A search was made among 12 crystals of space group Imm2 for a longitudinal speed of sound of 4.42 km/s, within 0.10 km/s, with each candidate calculated in turn using PET-OMat-S in UPET. The mean atomic mass of each candidate was already known and is listed in the following table.

```
candidate	mean atomic mass (u)
SrEuSi3Ge	66.1
Ga3As2P	65.0
Zn5TeSeS3	63.0
Li2GeTe3	78.2
Ga2In3Sb4As	104.6
HfTiNbN3	60.2
CoNiRu	72.9
Mn2HgTe3	115.5
Au2GeSe3	117.2
BeHg2S3	84.4
MnFe2Co	56.4
AlIn2SbP2	73.4
```

Among crystals of space group Imm2, a higher mean atomic mass had been found mostly to go with a lower longitudinal speed of sound in earlier results. The search made use of this trend.

1. The search began with Li2GeTe3, which gave a longitudinal speed of sound of 2.75 km/s.
2. As the value fell short of the target, the next candidate was MnFe2Co, whose mean atomic mass was lower at 56.4 u. The result was 6.29 km/s.
3. A straight line through the last two results put the target at a mean atomic mass of about 67.9 u. Of the candidates left, SrEuSi3Ge came nearest, at 66.1 u, and it gave 4.44 km/s.

This crystal matched the target of 4.42 km/s, and the search ended after three runs.